The aim was to find the pressure at which the width of the top valence band of ZnS (wurtzite) came to 1.96 eV, within 0.01 eV. The runs used PBE in the unnamed plane-wave code. Only a fixed set of settings was available for the simulations: -2, -1, 0, 1.8, 4.2, 9, 18, 30, 45 and 60 GPa.

At 0 GPa, the starting point, the result was 2.03 eV. The value was above the target, but one run gave no direction, so the next was made at 9 GPa, giving 2.39 eV. A straight line through the last two runs reached the target at about -1.7 GPa. The nearest available setting was -2 GPa, which gave 1.94 eV. The results at -2 GPa and 0 GPa fell on either side of the target, so the search moved to -1 GPa, which gave 1.99 eV. Although 1.96 eV fell between the values for -2 GPa and -1 GPa, neither was within the tolerance, and no setting lay between them. -2 GPa was the closer, giving 1.94 eV. A straight-line estimate between the pair placed the target at about -1.6 GPa.